### Searching single layers for a target ionisation energy

Using HSE06@PBE in GPAW, we calculate the ionisation energy of 11 single layers one at a time until one lies within 0.050 eV of 8.876 eV. The geometries used here come from earlier relaxations with PBE+D3(BJ). Previous calculations provide the band gap of each candidate. The table lists them.

```
candidate     band gap (eV)
TeO2                   3.65
ZrSn3S8                1.76
HfSe2                  1.31
ZnSe                   3.38
AlClO                  7.37
BaSnF4                 5.16
ZrSn2S6                1.89
AuBr                   2.86
HfS3                   2.03
Bi2SbAsTe5Se           0.92
Zr2HfSe6               1.22
```

Earlier results for single layers show that those with a larger band gap mostly have a higher ionisation energy. This guides the choice of the next candidate.

We start with Bi2SbAsTe5Se and obtain an ionisation energy of 5.188 eV. This is too low, so the next candidate has a larger band gap: AlClO, with 7.37 eV. It gives 8.887 eV. This is the crystal the search was looking for.